Target: uniaxial stress of Ti2TaNbRu4 (P4/mmm) equal to 2.58 GPa ± 0.30 GPa, varying the strain along [110] under uniaxial stress. Method: PET-OMAD-S, run in UPET. Runs can be performed at -2, -1, +1 and +2 %, and at no other setting.

Starting at -2 %, the result is -4.09 GPa. It is known that more stretching needs more tensile stress. With the present value too low, the next run uses +1 % and gives 1.37 GPa. The linear estimate based on the last two runs is +1.7 %. At +2 %, the nearest setting available, the result is 2.65 GPa. The deviation from 2.58 GPa is within the tolerance. The search is complete after three runs.